At what pressure does WSnO5 (I4mm) reach a lattice parameter a of 5.333 Å, to within 0.002 Å? Calculations with MACE-MPA-0 in MACE can settle this. The choice is limited to 0, 2, 4 and 8 GPa, so any answer has to be one of those.

At 0 GPa the result is 5.375 Å.

At this point the result is too high. The physics helps here: pressure usually shortens the lattice parameters. So 4 GPa is the sensible next step, and it returns 5.350 Å.

A straight line through the last two runs reaches the target at about 6.7 GPa. The nearest available setting is 8 GPa, which gives 5.332 Å.

That is within the tolerance, so the search stops here.